At which biaxial strain in the (11-20) plane does the density of GaN (wurtzite) reach 6.113 g/cm³, within 0.010 g/cm³? I answer this with Stillinger-Weber calculations in LAMMPS 22 Jul 2025. The workflow only runs at a fixed set of settings, so I can choose among -1.6, -0.8, 0, +0.8 and +1.6 % and no other values.

The run at -1.6 % comes first and gives 6.177 g/cm³. So far the result has been too high. Stretching a crystal usually lowers its density, which is why I chose 0 % for the next run. The result was 6.054 g/cm³.

A linear estimate from the last two runs puts the target near -0.77 %, so I run at -0.8 %, the closest setting available. It gives 6.115 g/cm³. That is within the tolerance, so the search stops here.